We want to know at which biaxial strain in the (010) plane the density of ZrTi3Si3Ge (Pm) reaches 5.199 g/cm³, within 0.010 g/cm³. We answer this with PET-OMAD-S calculations in UPET 0.3.1. Runs are available at -1.5, -0.75, 0, +0.75 and +1.5 % and at no other settings.

The search opens with a run at 0 %, which gives 5.244 g/cm³. The value obtained so far is too high. Since stretching a crystal usually lowers its density, the next run uses +1.5 %, which gives 5.146 g/cm³. A straight line through the last two runs reaches the target at about +0.69 %. The nearest available setting is +0.75 %, which gives 5.194 g/cm³. With this result inside the tolerance, we stop after three runs.